# How the lattice parameter a of CoNi2Si6 (Immm) depends on pressure: status of the search

The aim of this search is the pressure that brings the lattice parameter a of CoNi2Si6 (Immm) to 3.716 Å within 0.003 Å. All runs use PBEsol in VASP. I can only run calculations at the following settings: 0, 2.5, 5 and 10 GPa.

My first calculation was at 5 GPa. The result is 3.746 Å. The value so far was too high. Since pressure usually shortens the lattice parameters, I moved to 10 GPa, on the side this points to, and obtained 3.716 Å. With that, the target of 3.716 Å is met within the tolerance, after two runs in total.